For Zr3HfN4 (Imm2), the share of N replaced by Cl required for a lattice parameter b of 11.146 Å within 0.040 Å is located by successive PBEsol runs in the unnamed plane-wave code. Calculations are available only at the following settings: 0, 6.25, 12.5 and 25 %.

At 6.25 %, the initial calculation yields 11.005 Å. This is below the target. A second run at 25 % establishes the direction and gives 11.608 Å. A straight line through the last two runs reaches the target at about 10.6 %. The nearest available setting, 12.5 %, gives 11.150 Å. The target of 11.146 Å is thus reached within tolerance after three runs.